Search over biaxial strain in the (110) plane for a chosen in-plane stress of SrNbO3 (cubic perovskite)

Question: at which biaxial strain in the (110) plane does the in-plane stress of SrNbO3 (cubic perovskite) reach −1.88 GPa, within 0.40 GPa? Answered with PET-OMat-S calculations in UPET. Calculations can be done at -1.5, -0.75, +0.75 and +1.5 % only.

Starting at +0.75 %, the result is 1.88 GPa.

So far the result is too high. Because more stretching needs more tensile stress, the search moves to −0.75 %. The result there is −2.02 GPa.

This meets the target within the tolerance, and no further runs are needed.

Between the runs, an interpolation puts exactly −1.88 GPa at about −0.696 %.